The question is which of 8 crystals that contain bromine reaches a volume per atom of 34.759 Å³, with a tolerance of 0.300 Å³. optB88-vdW calculations in VASP 6.6.1 test one candidate at a time.

Each candidate comes with a known mean atomic mass:

<table>
<tr><th>candidate</th><th>structure</th><th>mean atomic mass (u)</th></tr>
<tr><td>SnBiBr</td><td>P3m1</td><td>135.86</td></tr>
<tr><td>ZrAsBr</td><td>P3m1</td><td>82.02</td></tr>
<tr><td>InCuBrCl</td><td>Amm2</td><td>73.43</td></tr>
<tr><td>SnPBr</td><td>P3m1</td><td>76.53</td></tr>
<tr><td>SnSbBr</td><td>P3m1</td><td>106.79</td></tr>
<tr><td>InAgBrCl</td><td>Amm2</td><td>84.51</td></tr>
<tr><td>ScV2BrN2</td><td>P-6m2</td><td>42.46</td></tr>
<tr><td>SnAsBr</td><td>P3m1</td><td>91.18</td></tr>
</table>

The choice rests on earlier results for crystals that contain bromine, in which a higher mean atomic mass mostly comes with a larger volume per atom. The search starts with SnAsBr, which gives 28.956 Å³. The value falls short, so the next candidate has a higher mean atomic mass: SnSbBr (106.79 u), giving 32.729 Å³. That is too low, so a crystal with a higher mean atomic mass comes next: SnBiBr, with 135.86 u. It gives 34.619 Å³. This crystal is the one that was looked for, so the search ends here.